## Tuning the minimum optical phonon frequency of TiTaRu2 (Heusler) by pressure

Exercise: at which pressure does the minimum optical phonon frequency of TiTaRu2 (Heusler) reach 169.22 cm⁻¹, within 0.80 cm⁻¹? Calculations with PBE in Quantum ESPRESSO 7.5 answer this. The available settings are limited to 0, 3, 6 and 12 GPa.

A first run at 0 GPa yields 160.16 cm⁻¹. Too low already at the end setting: this leaves only the settings on one side. Trying 6 GPa next gives 169.07 cm⁻¹. This lies within the tolerance, so the search ends after two runs.